**Which strain along [1-100] under uniaxial stress gives BiSb3Te6 (R3m) the mean nearest-neighbour distance we want**

So for BiSb3Te6 (R3m), we're looking for the strain along [1-100] under uniaxial stress where the mean nearest-neighbour distance comes out at 3.0518 Å, within 0.0003 Å. The runs are PBE+D3(BJ), done in VASP. The choices are -2.4, -1.2, 0, +1.2 and +2.4 %. Those are the only settings we can run.

The first run is at 0 %, and it gives 3.0492 Å. So far the value is too low. We know that stretching a crystal usually moves its atoms apart. So the next setting is +1.2 %. It gives 3.0509 Å. Right direction, too small a step. Next is +2.4 %. Result: 3.0525 Å. Between +1.2 % and +2.4 % there is nothing else to try. The target 3.0518 Å lies between them, yet both results miss the tolerance. We report +2.4 %, with 3.0525 Å, as the closest. A straight line between the two suggests +1.9 %.